This search covers 8 point defects in crystals that contain gallium. The goal is a substitution energy of 0.349 eV within 0.080 eV, and we calculate candidates one at a time using PET-OMat-S in UPET 0.3.1.

Below is the change in volume per atom of each candidate, as found in earlier calculations.

| candidate | crystal structure | defect | change in volume (%) |
|---|---|---|---|
| GaCu2Bi | P-6m2 | Sb-doped, cell of 32 atoms | -0.84 |
| InGaZnO4 | R3m | B-doped, cell of 28 atoms | -3.02 |
| ZrGaCo2 | Heusler | Pb-doped, cell of 32 atoms | 2.28 |
| Li2GaRh | F-43m | Au-doped, cell of 32 atoms | 1.57 |
| GaInN2 | P3m1 | Zn-doped, cell of 36 atoms | -1.46 |
| Ga2InN3 | P3m1 | Zn-doped, cell of 36 atoms | 0.57 |
| GaAlP2 | R3m | Cd-doped, cell of 28 atoms | 1.66 |
| ScGa2InO6 | R3 | Cd-doped, cell of 40 atoms | 2.57 |

Earlier results for point defects in crystals that contain gallium show that those with a larger change in volume per atom mostly have a higher substitution energy, which helps choose where to look next.

The search begins with Zn-doped Ga2InN3. Its substitution energy is 1.775 eV.

Being too high, this points towards a smaller change in volume per atom. The candidate Zn-doped GaInN2, with a change in volume per atom of -1.46 %, gives 0.392 eV.

We have our answer: Zn-doped GaInN2, with 0.392 eV. That took two runs.